## Target lattice parameter b of Al2AsP (Cm): determination of the pressure

The pressure is sought at which Al2AsP (Cm) has a lattice parameter b of 3.9334 Å within 0.0050 Å. Each run is a PBEsol calculation in GPAW 26.7.0. Calculations are available only at 0, 1.5, 3 and 6 GPa.

A first run at 0 GPa yields 3.9475 Å. With the value too high and given that pressure usually shortens the lattice parameters, the next run uses 3 GPa. It gives 3.9020 Å. The last two runs, joined by a straight line, reach the target at about 0.9 GPa. The run at 1.5 GPa, the nearest setting, yields 3.9239 Å. Between the neighbouring settings 0 GPa and 1.5 GPa, the results pass the target 3.9334 Å without either coming within the tolerance. Setting 1.5 GPa comes closest, with 3.9239 Å. By linear interpolation the target would be reached at about 0.9 GPa.